## Finding the strain along [111] under uniaxial stress at which Si (diamond) reaches a chosen minimum direct gap

This section shows how the strain along [111] under uniaxial stress needed for a minimum direct gap of 2.44 eV in Si (diamond) can be found by calculation. We accept a deviation of 0.02 eV and use PBE in CP2K 2026.2. The available settings are limited to -3, -2, -1 and 0 %, and the answer must be sought among these.

A first calculation is made at 0 %. The result is 2.56 eV. Since the first run sat at the edge of the available settings and its value was too high, the remaining settings all lie on one side. Of these, −2 % is tried next and gives 2.34 eV. If we draw a straight line through the last two runs, it meets the target at roughly −1.1 %. We therefore take the nearest available setting, −1 %, and obtain 2.45 eV. The result meets the target of 2.44 eV within the tolerance, and no further runs are needed.